This section searches 10 crystals of space group Pmmm for one with a transverse speed of sound of 2.002 km/s. A deviation of 0.040 km/s is allowed. Each candidate is calculated separately with PET-OMAD-S in UPET. For all candidates, the mean atomic mass is already available. The following table lists it.

| candidate | mean atomic mass (u) |
|---|---|
| Ti2NbVPdSi3 | 53.78 |
| ZrTi2VSi4 | 43.78 |
| TiTaMo2 | 105.18 |
| Ti2CdPb | 103.84 |
| TiTaAl2 | 70.70 |
| Al5Cu | 33.08 |
| GaCdPd10As2 | 99.73 |
| Ti3TaSi2Ge2 | 65.75 |
| PdIr | 149.32 |
| HfTiB4 | 44.93 |

We use a trend to guide the search. For crystals of space group Pmmm, earlier results link a higher mean atomic mass to a lower transverse speed of sound in most cases.

The first candidate is Ti2NbVPdSi3. Its transverse speed of sound comes out as 3.133 km/s.

Since the value is too high, the search moves to a higher mean atomic mass. The next candidate is GaCdPd10As2, with 99.73 u. It gives 2.346 km/s.

The last result is above the target. So I looked for a higher mean atomic mass. TiTaMo2 has a mean atomic mass of 105.18 u and gives 2.024 km/s.

The target is met by TiTaMo2, with 2.024 km/s. It took three runs to get there.